Search over pressure for TlBiS2 (R-3m). Target lattice parameter c: 20.83 Å within 0.04 Å. Each run is a PBEsol calculation in SIESTA 5.4.2. The choice is limited to 0, 2, 4 and 6 GPa. Runs at other settings are not possible.

First setting 2 GPa. The value comes out as 21.31 Å. The result is too high. From physics, pressure usually shortens the lattice parameters. That points to 6 GPa as the next setting. 6 GPa gives 20.81 Å. The value is within the tolerance. The target was 20.83 Å. Runs made: two runs.